### Which biaxial strain in the (001) plane gives Ba2SrHfTi2O9 (Cmmm) the wanted volume per atom

I looked for the biaxial strain in the (001) plane that brings the volume per atom of Ba2SrHfTi2O9 (Cmmm) to 13.747 Å³, within 0.040 Å³, using PBE in VASP 6.6.1 and trying one setting after another. The settings open to us are -2, -1, 0, +1 and +2 %, and no other values can be run.

I started at -2 % and got 13.008 Å³. The value so far was too low, and since stretching a crystal usually gives it more volume, the next setting had to lie on the side that corrects this. I chose -1 %, which gave 13.186 Å³. Drawing a straight line through the last two results puts the target at roughly +2.2 %. The closest setting I could use was +2 %, and there the result was 13.750 Å³. Since this lies within the tolerance, the search was complete after three runs.